Tuning the volume per atom of Ti2AlC (P6_3/mmc) through the strain along [1-100] under uniaxial stress

I wanted to find the strain along [1-100] under uniaxial stress at which Ti2AlC (P6_3/mmc) has a volume per atom of 13.604 Å³ (tolerance 0.010 Å³), so I ran VASP with r2SCAN at several settings. I can't choose the setting freely. The runs can be done at -3, -2, -1 and 0 % and at no other values.

Starting at −1 %, I got a value of 13.785 Å³. The last result was too high, and since stretching a crystal usually gives it more volume, −3 % was the sensible next setting. That run gave 13.604 Å³. This meets the target of 13.604 Å³ within the tolerance, and I ended the search after two runs.